**Searching crystals of space group Cmc2_1 that contain phosphorus for a wanted density**

The task is to find which of 11 crystals of space group Cmc2_1 that contain phosphorus has a density of 4.9 g/cm³, within 0.1 g/cm³. For this, the density of one candidate after another is calculated with r2SCAN, using VASP.

The table below gives the known mean atomic mass of all candidates.

```
candidate  mean atomic mass (u)
BaSrZnP2                     70
B3AsP2                       28
Ga2InP3                      58
Ag5PS4                       70
B3SbP2                       36
BaSrCuP2                     70
Ga3As2P                      65
BaSrCdP2                     80
B3P2N                        18
MoSbP                        83
Mg2PN3                       20
```

In earlier results for crystals of space group Cmc2_1 that contain phosphorus, crystals with a higher mean atomic mass mostly showed a higher density. Candidates are therefore picked with this trend in mind.

First, B3AsP2 is calculated, and a value of 3.8 g/cm³ is found.

This result is too low, so a crystal with a higher mean atomic mass is chosen next: Ga2InP3, whose mean atomic mass is 58 u. It gives 4.4 g/cm³.

By a linear estimate through the last two points, a mean atomic mass of about 83 u would be needed. Of the candidates not yet calculated, MoSbP comes nearest, at 83 u, and its result is 7.7 g/cm³.

If a straight line is drawn through the last two results, the target is expected at a mean atomic mass of about 62 u. The closest candidate left is Ga3As2P (65 u), for which 4.9 g/cm³ is obtained.

With this crystal the target is reached, so no further candidates need to be calculated.